Finding the thickness of a film with (110) faces that gives a target ionisation energy for LiH (rock salt)

Target: ionisation energy of LiH (rock salt) equal to 4.15 eV within 0.01 eV, varying thickness of a film with (110) faces. Method PBEsol, code unnamed. The setting can only take the values 4.2, 7, 9.8 and 12.6 Å.

First run, at 7 Å: 4.06 eV. That is too low, and one run does not show which direction helps, so I ran 4.2 Å as well: 3.92 eV.

That step went the wrong way, so next is 9.8 Å, on the other side: 4.14 eV. The target was 4.15 eV, and this result is within the tolerance, which ends the search.